# Finding a crystal with a target electron affinity among films with (100) faces that contain oxygen

We have 15 films with (100) faces that contain oxygen and want one with an electron affinity of 2.9 eV, give or take 0.2 eV. Each candidate gets its own PBE calculation in SIESTA 5.4.2. All calculations start from crystal structures that PBEsol has already relaxed. The following table collects the band gap of each candidate, as known from earlier calculations.

```
candidate,crystal structure,film,band gap (eV)
SrLaGaO4(100),I4mm,9.6 Å,2.658
SrHfO3(100),I4/mcm,8.6 Å,3.858
HfGeO4(100),I-4m2,5.7 Å,2.545
Y2O3(100),C2/m,11.3 Å,3.705
MgTaNbO6(100),P-42_1m,9.5 Å,2.784
HfO2(100),Pca2_1,10.4 Å,4.151
SrCaTi2O6(100),I-42m,8.1 Å,2.485
Mg4ZnO5(100),C2/m,17.2 Å,0.213
Sc2O3(100),C2/m,16.9 Å,3.784
Si5S2O8(100),–,"10 Å, S at the surface",0.742
SiGeO4(100),P-42_1m,4.3 Å,3.179
ZrGeO4(100),Cmmm,13.1 Å,1.045
WO3(100),P4/ncc,10.5 Å,1.403
Sr2HfTiO6(100),I4/m,5.6 Å,3.594
AlGaO3(100),C2/m,5.8 Å,3.115
```

The search draws on a trend in earlier results for films with (100) faces that contain oxygen. Those with a larger band gap mostly show a smaller electron affinity.

The first candidate is SrCaTi2O6(100), and its electron affinity comes out at 3.5 eV. Since the value lies above the target, we choose MgTaNbO6(100) for its larger band gap, 2.784 eV. Its result is 4.9 eV. Here the rule of thumb fails: MgTaNbO6(100) lands further from the target, and the band gap proves only a rough guide. The search continues. Since the value lies above the target, we choose HfO2(100) for its larger band gap, 4.151 eV. Its result is 2.8 eV. The result meets the target of 2.9 eV, so this crystal is the answer.